# Screening hafnium vacancies by defect formation energy

This search asks which of 10 hafnium vacancies has a defect formation energy of 2.506 eV to within 0.300 eV. Candidates are calculated one by one with PET-OMat-S, using UPET 0.3.1. The table below lists the outward shift of the neighbours of each candidate, taken from earlier calculations.

```
candidate  crystal structure                                              defect  mean outward shift of neighbours (Å)
ZrHfTi2N4               Pmm2                        Hf vacancy, cell of 31 atoms                                  0.10
HfZn2            cubic Laves                        Hf vacancy, cell of 23 atoms                                 -0.01
Zr3Hf                  P-6m2                        Hf vacancy, cell of 35 atoms                                  0.02
HfAlNi                 P-62m                        Hf vacancy, cell of 26 atoms                                 -0.05
Zr2HfCN2                P3m1                        Hf vacancy, cell of 23 atoms                                  0.10
ZrHfC2                  R-3m                        Hf vacancy, cell of 27 atoms                                  0.14
Hf4C3N                 Pm-3m  Hf vacancy (next to 4 C and 2 N), cell of 31 atoms                                  0.10
Hf5CN4                  I4/m  Hf vacancy (next to 2 C and 4 N), cell of 29 atoms                                  0.09
Hf3Ge2                P4/mbm          Hf vacancy (6-fold site), cell of 29 atoms                                 -0.08
Ba2ZrHfO6              Fm-3m                        Hf vacancy, cell of 39 atoms                                  0.10
```

Among hafnium vacancies, a larger outward shift of the neighbours has in earlier results mostly gone with a higher defect formation energy, and we use this to pick the next candidate.

First we calculate the Hf vacancy in Hf4C3N and obtain 6.462 eV. We need a lower value, so we choose the Hf vacancy in Zr3Hf with its smaller outward shift of the neighbours of 0.02 Å. It gives 2.354 eV. The search ends here, since this crystal is the one sought.